Rh (fcc): the pressure that gives a change in volume per atom of -3.08 % within 0.10 % is sought. Each run uses PBEsol in ABINIT 10.8.3. Only 2.5, 5, 7.5 and 10 GPa are open for calculation.

At 7.5 GPa the result is -2.36 %.

The value is above target. To find the direction, a second run at 5 GPa gives -1.61 %.

The last two runs put the target at about 9.9 GPa on a straight line. The closest setting, 10 GPa, gives -3.07 %.

This is within tolerance of the target, so the search ends.